## Solution: choosing the biaxial strain in the (001) plane that gives FeCoN2 (P-4m2) its wanted density

Question: which biaxial strain in the (001) plane gives FeCoN2 (P-4m2) a density of 6.177 g/cm³, within 0.005 g/cm³? It is answered by runs with PBE in CP2K 2026.2. At settings other than 0, +0.8, +1.6 and +2.4 %, no runs are possible.

At +1.6 %, the first run gives 6.143 g/cm³. Known from physics: stretching a crystal usually lowers its density. With the current value too low, the search moves to 0 % and obtains 6.209 g/cm³. From the last two runs, a linear estimate gives about +0.78 %. Of the settings available, +0.8 % is nearest: 6.176 g/cm³. Here the result meets the target of 6.177 g/cm³ within the tolerance, and the search is finished.